# Searching among crystals of three elements for a target minimum direct gap

The aim is to find which of 15 crystals of three elements has a minimum direct gap of 1.89 eV, within 0.20 eV. The minimum direct gap is calculated for one candidate at a time with PBE in VASP 6.6.1. The crystal structures had been relaxed with PBEsol before these calculations.

The candidates and their known mean atomic masses are listed in the table.

\begin{tabular}{lr}
\hline
candidate & mean atomic mass (u) \\
\hline
MgZnO2 (C2/m) & 30 \\
TlBiCl4 (Cmmm) & 93 \\
TiGeO4 (P-3m1) & 31 \\
NaLiS2 (C2/m) & 24 \\
Sr2TiO4 (I4/mmm) & 41 \\
TiSiO4 (P-3m1) & 23 \\
Sr4Sb2O (I4/mmm) & 87 \\
SiGe3O8 (C2) & 31 \\
LiAsF6 (R-3) & 24 \\
GaInN2 (P3m1) & 53 \\
TiSnO4 (P-3m1) & 38 \\
YScO3 (R-3c) & 36 \\
Sc2Pb2Te5 (Cm) & 127 \\
Hf2TiO6 (P-3m1) & 56 \\
HfSiO4 (F-43m) & 45 \\
\hline
\end{tabular}

Among crystals of three elements, a higher mean atomic mass has mostly come with a smaller minimum direct gap in earlier results. The search used this to decide which candidate to try.

The first calculation, for LiAsF6, gives 5.10 eV.

This is too high, so a crystal with a higher mean atomic mass is next: TlBiCl4, whose mean atomic mass is 93 u. It gives 1.62 eV.

A straight line through the last two results suggests a mean atomic mass near 88 u. Of those remaining, Sr4Sb2O (87 u) is closest, and it gives 1.02 eV.

Sr4Sb2O moves the result away from the target instead of closer, so other factors besides the mean atomic mass matter. The search goes on. Since the value is too low, the next candidate is Hf2TiO6, with a lower mean atomic mass of 56 u. Its result is 1.99 eV.

This crystal meets the target within the tolerance, which ended the search after four runs.